Our question: at what biaxial strain in the (0001) plane does the volume per atom of HfCrSb2 (P-3m1) reach 21.89 Å³, within 0.02 Å³? We answer it with PBEsol calculations in VASP. The available settings are -1, 0, +1 and +2 %. No values in between can be computed here.

Run one, at 0 %, gives 21.63 Å³.
Physics tells us that stretching a crystal usually gives it more volume. The value is too low, so we step to +1 %. The result is 21.77 Å³.
Draw a straight line through the last two runs. It reaches the target at about +1.9 %. The nearest available setting is +2 %. It gives 21.89 Å³.
The result lies within the tolerance. The search is over after three runs.